This search concerns 11 crystals that contain boron, of which one with a minimum direct gap within 0.10 eV of 1.16 eV is to be found. Each candidate is evaluated separately in CP2K 2026.2 with PBE+D3.

Earlier calculations provide the formation energy for every candidate, as shown below.

```
candidate            formation energy (eV/atom)
Al2B2AsN3 (Pmm2)                        -0.4114
Ba3Mg2CdB3O9F3 (R3)                     -2.7966
AlBAs2 (P3m1)                           -0.0193
In2BP3 (I-4m2)                           0.0160
BP (wurtzite)                           -0.4925
In2B3N5 (Imm2)                          -0.2395
Ga2BP3 (P3m1)                           -0.2575
AlBP2 (P3m1)                            -0.2928
AlBN2 (P3m1)                            -1.0668
AlBAsN (P-6m2)                          -0.1994
Zn4B3SbO10 (Cm)                         -1.7552
```

Among crystals that contain boron, a higher formation energy has mostly been found together with a smaller minimum direct gap in earlier results, and the search is guided accordingly. A first calculation for Ga2BP3 gave a minimum direct gap of 0.89 eV. Being below the target, the result points to a lower formation energy. For Al2B2AsN3 (formation energy -0.4114 eV/atom), the calculation gave 1.15 eV. This crystal reproduces 1.16 eV within the tolerance and is therefore the one that was looked for.